To locate the strain along [11-20] under uniaxial stress giving a volume per atom of 32.38 Å³ (within 0.02 Å³) for SnSb2Te4 (R-3m), a series of rev-vdW-DF2 calculations was run in VASP. The grid of settings comprised -3.6, -2.4, -1.2 and 0 % only.

At 0 %, the initial calculation yielded 32.65 Å³.

Because stretching a crystal usually gives it more volume, and the result up to that point was too high, -2.4 % was chosen next. It gave 32.37 Å³.

With this result inside the tolerance, the search ended.